**Selection of crystals of space group Cm with a given maximum zone-centre phonon frequency without LO shift**

Using MACE-MPA-0 in MACE 0.3.16, the maximum zone-centre phonon frequency without LO shift of 8 crystals of space group Cm is calculated one candidate at a time until one lies within 10.00 cm⁻¹ of 492.11 cm⁻¹. Values of the volume per atom for all candidates were available from earlier calculations and are collected below.

| candidate | volume per atom (Å³) |
|---|---|
| Mg2ZnCdTe4 | 34.0 |
| Al4As2PN | 18.8 |
| YAs3O8 | 11.5 |
| Na3Cu5O4 | 14.4 |
| MgZr2ZnO6 | 11.5 |
| Mg2Zn5CdO8 | 12.9 |
| CuSn5O6 | 19.8 |
| Y2InBN4 | 18.0 |

For crystals of space group Cm, earlier results indicate that the maximum zone-centre phonon frequency without LO shift is mostly lower where the volume per atom is larger. The choice of candidates follows this.

For the first candidate, CuSn5O6, the maximum zone-centre phonon frequency without LO shift comes out as 450.56 cm⁻¹.

This is too low, so a crystal with a smaller volume per atom is next: Y2InBN4, with a volume per atom of 18.0 Å³. It gives 1592.98 cm⁻¹.

From a straight line through the two latest results, the target corresponds to a volume per atom of roughly 19.7 Å³. Among the remaining crystals, Al4As2PN (18.8 Å³) is closest. Its result is 567.03 cm⁻¹.

After three runs, the search was closed without finding the sought crystal. The results indicate that a match requires volume per atom from 18.8 Å³ to 19.8 Å³. None of the candidates not yet computed lies within these bounds. The best result was 450.56 cm⁻¹, obtained for CuSn5O6.